### Search over pressure for a target lattice parameter a in HfNb7C2N6 (Pmm2)

We run VASP 6.6.1 with PBE at several values of the pressure until the lattice parameter a of HfNb7C2N6 (Pmm2) lies within 0.0030 Å of 4.4021 Å. Runs are possible only at 0, 5, 10 and 15 GPa, and the search therefore stays within this set.

At 0 GPa, the first calculation yields 4.4244 Å. The current value is too high. Since pressure usually shortens the lattice parameters, the search moves to 5 GPa, which gives 4.4017 Å. That meets the tolerance, so no further run is needed. An interpolation between the runs gives 4.4021 Å at roughly 4.91 GPa.